**Search over pressure for the lattice parameter c of VCu3O4 (I-42m)**

Calculations with PET-OMat-S in UPET determine the pressure at which the lattice parameter c of VCu3O4 (I-42m) comes to 8.96 Å, within 0.01 Å. The available settings are limited to 0, 2, 4 and 6 GPa.

Starting at 0 GPa gives a value of 9.04 Å.

So far the value was too high. The next setting, 2 GPa, lies on the side indicated by the fact that pressure usually shortens the lattice parameters. Its result was 8.97 Å.

This is within the tolerance. The search ends after two runs.